# Screening crystals of four elements by minimum direct gap

The task is to pick from 12 crystals of four elements the one whose minimum direct gap is 1.5 eV, to within 0.1 eV. Each candidate in turn is calculated with PBEsol, using VASP.

Earlier calculations give the formation energy of each candidate:

```
candidate,structure,formation energy (eV/atom)
CsLaSi2O6,P4/mmm,-2.52
Y3ScGa2N6,C2/m,-1.23
Cs2SnI3Cl3,R3m,-1.34
Al2In2BN5,I-4m2,-0.56
Bi4INO4,C2/m,-0.74
LaSc2AlO6,P-3m1,-3.16
SnPb2TeSe2,I4mm,-0.42
Al4GaBN6,P3m1,-1.16
YScAlN3,C2/m,-1.56
Sr2ZrHfO6,Cm,-3.42
Ca2AuBrO2,R-3m,-2.13
SrCdI2F2,R-3m,-2.24
```

Among crystals of four elements, those with a higher formation energy mostly have a smaller minimum direct gap, according to earlier results. The search follows this.

The first candidate is Y3ScGa2N6. Its minimum direct gap comes out as 1.2 eV. The value is too low. Next comes YScAlN3, whose formation energy is lower, at -1.56 eV/atom. It gives 0.4 eV. With YScAlN3, the value moved away from the target. So the formation energy does not settle the result by itself. We keep searching. Since the value is too low, the next candidate has a lower formation energy. That is CsLaSi2O6, with -2.52 eV/atom. Its result is 1.5 eV. The target was 1.5 eV, and this crystal meets it. We stop after three runs.